# Determination of the strain along [111] under uniaxial stress that sets the volume per atom of TiCo (CsCl type)

Target: a volume per atom of 13.15 Å³ for TiCo (CsCl type), within 0.01 Å³. Variable: strain along [111] under uniaxial stress. Method: PET-OMat-S in UPET 0.3.1. The settings at which a run can be performed are -2.25, -1.5, -0.75 and 0 %, and no intermediate values are available.

The search starts at 0 %, which gives 13.27 Å³. So far the result is too high. It is known that stretching a crystal usually gives it more volume. The next setting is therefore −0.75 %, and it yields 13.23 Å³. A straight line through the two latest results gives about −2.25 %. The nearest setting that can be used is −2.25 %. It gives 13.15 Å³. The value is within the tolerance. The search ends.